We sought, among 11 crystals that contain zinc, a crystal with a maximum zone-centre phonon frequency without LO shift of 309.4 cm⁻¹ to within 10.0 cm⁻¹. Candidates were calculated one after another with PBE using VASP 6.6.1.

The following table gives the volume per atom of the candidates, taken from earlier calculations.

```
candidate	volume per atom (Å³)
ZnHgSb (P4/nmm)	26.68
MgZn3Te2S2 (P3m1)	25.48
Mg3Zn2CdSe6 (P3m1)	26.26
Zn2CdS3 (P3m1)	22.10
Zn2CdHgS4 (Cm)	23.23
ZnCdO2 (P4/mmm)	12.15
CaZn3Te4 (Amm2)	34.79
BaZn4Si3 (P4/mmm)	19.37
ZnGeO2 (Cmmm)	15.47
ZnRh2O4 (spinel)	11.43
ZnGeO2 (R-3m)	11.89
```

The choice of candidates was guided by earlier results for crystals that contain zinc, in which a larger volume per atom mostly goes with a lower maximum zone-centre phonon frequency without LO shift.

The search started with BaZn4Si3, whose maximum zone-centre phonon frequency without LO shift comes out as 343.1 cm⁻¹.

Since the result is too high, Zn2CdS3, whose volume per atom is larger at 22.10 Å³, was calculated next, giving 323.7 cm⁻¹.

Fitting a straight line to the last two points, the target corresponds to a volume per atom near 24.11 Å³. Zn2CdHgS4, at 23.23 Å³, is the nearest candidate left and yields 309.0 cm⁻¹.

This crystal thus satisfies the target of 309.4 cm⁻¹ within the tolerance and is the one sought.